At which biaxial strain in the (001) plane does the band gap of BaSrHfTiO6 (Pmm2) come to 2.867 eV, to within 0.010 eV? This is answered here by PBEsol calculations using Quantum ESPRESSO. Prior to these calculations, all structures were relaxed using LDA. Calculations are available only at the settings -4.5, -3, -1.5 and 0 %.

The search is begun at 0 %, where 2.588 eV is found. At the outermost setting used in the first run, the value came out too low, which leaves only the settings on one side. Of these, -1.5 % is taken next and gives 2.670 eV. On a straight line through the last two results the target lies near -5.1 %. This is approximated by -4.5 %, which gives 2.864 eV. The target of 2.867 eV is thus reached within the tolerance, and the search ends here.